### Which biaxial strain in the (0001) plane gives Co2Cu4Pt (R3m) the wanted mean nearest-neighbour distance

Runs with PBEsol in the unnamed code determine at which biaxial strain in the (0001) plane the mean nearest-neighbour distance of Co2Cu4Pt (R3m) equals 2.495 Å, within 0.004 Å. The available runs cover -3.6, -2.4, -1.2 and 0 % and no other settings.

The first run, at 0 %, gives 2.508 Å.

The value so far is too high. Since stretching a crystal usually moves its atoms apart, the search moves to -1.2 %, which gives 2.506 Å.

Continuing in the same direction, we run at -2.4 %, which returns 2.503 Å.

The direction is right, the step too small. A run further on, at -3.6 %, yields 2.485 Å.

Between -3.6 % and -2.4 % there is no further setting, and the target of 2.495 Å sits between their results. Neither is within the tolerance. The search reports -2.4 % as the closest, at 2.503 Å, and estimates by a straight line that the target lies near -2.9 %.

For reference, the following table lists the runs described above in chronological order.

```
strain (%),mean nearest-neighbour distance (Å)
0,2.508
-1.2,2.506
-2.4,2.503
-3.6,2.485
```